At what strain along [0001] under uniaxial stress does the volume per atom of InGaZnO4 (R3m) come to 11.479 Å³ (within 0.008 Å³)? To find out, we ran r2SCAN calculations in the unnamed plane-wave code. Runs can only be done at the following settings: -4.5, -3, -1.5 and 0 %.

Our first run is at 0 %, with a result of 11.645 Å³. The value so far is too high. Since stretching a crystal usually gives it more volume, the next setting to try is -3 %, and it gives 11.527 Å³. Drawing a straight line through the last two results puts the target near -4.2 %. We run the closest setting, -4.5 %, and get 11.477 Å³. This is close enough to the target of 11.479 Å³, which ends the search after three runs.